Here is our question. At which strain along [001] under uniaxial stress does the density of CsPbF3 (cubic perovskite) reach 5.928 g/cm³, within 0.006 g/cm³? We answer it with PBEsol calculations in GPAW 26.7.0. Only the following settings can be chosen for a run: -1.5, -0.75, 0, +0.75 and +1.5 %.

Our starting point is -0.75 %. There the calculation gives 5.975 g/cm³. The current value is too high. Here the physics helps, since stretching a crystal usually lowers its density. The next setting is therefore 0 %. It gives 5.947 g/cm³. Draw a straight line through the last two runs. It reaches the target at about +0.51 %. The nearest available setting is +0.75 %, which gives 5.918 g/cm³. No setting hits the target this time. The neighbours 0 % and +0.75 % give results on either side of 5.928 g/cm³. Neither is within the tolerance. The nearer one is +0.75 %, at 5.918 g/cm³. If we join the two results with a straight line, it reaches the target at about +0.49 %.